**Selection of a crystal of prescribed longitudinal speed of sound from crystals that contain tellurium**

Which of 15 crystals that contain tellurium has a longitudinal speed of sound of 3.9 km/s (tolerance 0.1 km/s)? Candidates are evaluated sequentially with PET-OMAD-S in UPET 0.3.1.

For each candidate, the volume per atom is available from earlier calculations and is given in the table below.

| candidate | volume per atom (Å³) |
|---|---|
| CdAg2SnTe3S (Cc) | 30.3 |
| Mg4TeS3 (Cm) | 24.9 |
| PdPtTe2 (P-3m1) | 21.4 |
| BeCd2Te2Se (P3m1) | 28.2 |
| SnPbTe2 (P4/mmm) | 32.3 |
| PdTe (NiAs type) | 21.1 |
| MgPb2TeSe2 (Immm) | 27.3 |
| Ag2Te (Cmce) | 22.8 |
| ZnCd3Te4 (Pm-3m) | 26.0 |
| Zn4HgTe5 (R3m) | 29.3 |
| GeSn2Te3Se (Cm) | 28.9 |
| TiSn3TeSe3S4 (Cm) | 24.4 |
| GeSnTeS (R3m) | 25.1 |
| RbLuTe2 (R-3m) | 35.2 |
| Ge4Te3Se (R3m) | 25.5 |

Candidates are ordered using a trend found earlier for crystals that contain tellurium, in which a larger volume per atom mostly goes with a lower longitudinal speed of sound.

Starting with GeSnTeS, the longitudinal speed of sound is 3.5 km/s.

The value falls short of the target. Ag2Te, whose volume per atom is smaller at 22.8 Å³, is calculated next. It gives 3.0 km/s.

The result for Ag2Te moved away from the target, contrary to the rule of thumb, indicating that volume per atom is not the only factor. Result too low. Moved to a smaller volume per atom with PdTe (21.1 Å³): 3.9 km/s.

With this result, the crystal matching the target of 3.9 km/s is found.